### A target band gap among crystals that contain cadmium

Using LAK in VASP, we calculate the band gap of 12 crystals that contain cadmium one at a time until one lies within 0.10 eV of 3.40 eV. All structures had been relaxed beforehand with PBE.

The following table gives the known mean atomic mass for each candidate.

```
candidate     structure  mean atomic mass (u)
Mg2Zn3Cd2Te7        R3m                 97.34
Zn3Cd5S8             Cm                 63.42
Cd3Br2Cl2F2        Fmmm                 67.33
Mg4CdSe5            R3m                 60.45
Cd3Hg3Se5S         P3m1                113.83
ZnCdSeS             R3m                 72.21
Zn3Cd3Te2C2        Cmm2                 81.26
Cd3Cl4F2         I4/mmm                 57.45
Cd5Hg3SeS7          R3m                 91.70
CdO           rock salt                 64.20
CdSnN2             P3m1                 64.78
CdHgSb2S4Cl2     Pmn2_1                 75.57
```

For crystals that contain cadmium, earlier results link a higher mean atomic mass to a smaller band gap in most cases. The choice of candidates follows this rule.

1. The first candidate is Mg2Zn3Cd2Te7. Its band gap comes out as 1.48 eV.
2. The value is too low. ZnCdSeS, with a lower mean atomic mass of 72.21 u, comes next and gives 1.94 eV.
3. This is too low, so the next candidate has a lower mean atomic mass: Cd3Cl4F2, with 57.45 u. It gives 3.36 eV.

The search ends with this crystal, which meets the target after three runs.